# The thickness of a film with (11-20) faces at which GaP (wurtzite) reaches a target ionisation energy

The aim of this experiment is to find the thickness of a film with (11-20) faces at which GaP (wurtzite) has an ionisation energy of 5.660 eV, with a tolerance of 0.010 eV. The runs use PBEsol in GPAW 26.7.0. We can perform runs at 3.8, 5.7, 7.7 and 9.6 Å, but at no other settings.

Starting at 9.6 Å, the result is 5.456 eV. The starting setting was the most extreme one available, and the value it produced was too low. It follows that the answer must lie among the settings on one side only. The next step therefore takes 7.7 Å, with the result 5.532 eV.

The change was in the right sense but too small. A run further along, at 3.8 Å, returns 5.720 eV. With the target between the values at 3.8 Å and 7.7 Å, the next setting is 5.7 Å, which lies between them. The result is 5.653 eV. This value satisfies the tolerance, so the protocol stops at this point.